## Finding the pressure that gives Ti2SiPb3O9 (P4/mmm) a chosen change in volume per atom

We vary the pressure for Ti2SiPb3O9 (P4/mmm). The goal is a change in volume per atom of -3.9 %, within 0.2 %. The calculations use PET-OMat-S in UPET 0.3.1. Only a fixed set of settings is available. These are 2.5, 5, 7.5 and 10 GPa.

The first setting tried is 5 GPa. It yields -2.7 %.

The value is too high. To find the direction, we try 2.5 GPa. This gives -1.4 %.

A straight line through the last two runs reaches the target at about 7.3 GPa. The nearest available setting is 7.5 GPa. It gives -3.9 %.

The result agrees with -3.9 % within the tolerance. The search ends after three runs.